### Crystals that contain nitrogen with a prescribed band gap

The target is a band gap of 2.45 eV, within 0.10 eV, among 13 crystals that contain nitrogen. Each candidate is calculated in turn with LDA, using GPAW. The crystal structures had been relaxed with PBEsol before these calculations.

The mean atomic mass of each candidate is already known:

| candidate | structure | mean atomic mass (u) |
|---|---|---|
| Al2GaSbAs2N2 | P3m1 | 53 |
| ZrWN2 | P-3m1 | 76 |
| Ga2In3N5 | Cm | 55 |
| ZnGeN2 | Ima2 | 42 |
| AlGa2P2N | I-4m2 | 40 |
| BaPbC2S2N2Cl2 | Pm | 53 |
| Al2InSb5N8 | I-4m2 | 56 |
| In2AgN | P4/mmm | 88 |
| Nb4CN3 | P-3m1 | 53 |
| ZnGeN2 | R-3m | 42 |
| Ga3AlN4 | P-43m | 37 |
| AlBN2 | R3m | 16 |
| ZrNbNO3 | P2_1 | 41 |

For crystals that contain nitrogen, earlier results show that the band gap is mostly smaller where the mean atomic mass is higher. This rule guides which candidate comes next.

The first candidate is ZrWN2, with a band gap of 0.00 eV.

Since the result falls short of the target, AlGa2P2N follows, its mean atomic mass being lower at 40 u. The result is 0.63 eV.

The value is below the target. A candidate with a lower mean atomic mass, AlBN2 at 16 u, gives 3.05 eV.

With the result too high, Ga3AlN4 is chosen for its higher mean atomic mass of 37 u. It returns 2.50 eV.

Here the crystal that was looked for is found, and no further candidates are needed.